One of 11 point defects in crystals that contain nitrogen with a defect formation energy of 1.498 eV, within a tolerance of 0.300 eV, is sought. The candidates are calculated in turn with PET-OMat-S, using UPET 0.3.1. Earlier calculations provide the outward shift of the neighbours for every candidate. These values are collected in the following table.

```
candidate	crystal structure	defect	mean outward shift of neighbours (Å)
HfMoN2	P-6m2	N vacancy, cell of 35 atoms	-0.010
Sc2AlIn2N5	R3m	Al-on-In antisite (site 1 of 2), cell of 40 atoms	-0.147
Sn3N4	P6_3/m	N vacancy (site 2 of 2), cell of 27 atoms	-0.091
TiMo3N4	P6_3/mmc	N vacancy (next to 6 Mo), cell of 31 atoms	0.021
YAl2InN4	P-42m	Y vacancy, cell of 31 atoms	0.078
Si3N4	Fd-3m	N vacancy, cell of 27 atoms	0.021
Al6P5N	P31m	P vacancy (site 1 of 2), cell of 35 atoms	-0.070
Hf4TiN5	C2/m	Hf vacancy (site 2 of 2), cell of 29 atoms	0.095
AlN	–	N-on-Al antisite, sheet, cell of 32 atoms	-0.354
AlGa4InN6	Cm	Ga vacancy (site 4 of 4), cell of 35 atoms	0.206
Si3GeSn2N8	Pm	Si vacancy (site 3 of 3), cell of 27 atoms	0.437
```

Among point defects in crystals that contain nitrogen, earlier results indicate that the defect formation energy is mostly higher where the outward shift of the neighbours is larger. The candidates are selected with this in mind. The search begins with the P vacancy in Al6P5N, and its defect formation energy is found to be 3.232 eV. Since the value exceeds the target, a candidate with a smaller outward shift of the neighbours is chosen, namely the Al-on-In antisite in Sc2AlIn2N5 (-0.147 Å). The calculation yields -2.272 eV. If the last two results are joined by a straight line, the target corresponds to an outward shift of the neighbours of about -0.094 Å. Among the remaining crystals, the N vacancy in Sn3N4, at -0.091 Å, lies nearest. It yields 0.795 eV. The search closes without a crystal being identified. From the values computed so far and from the guiding rule, an outward shift of the neighbours between -0.091 Å and -0.070 Å is indicated for the sought crystal. No candidate that remains untried lies within this range. The nearest value, 0.795 eV, was found for the N vacancy in Sn3N4.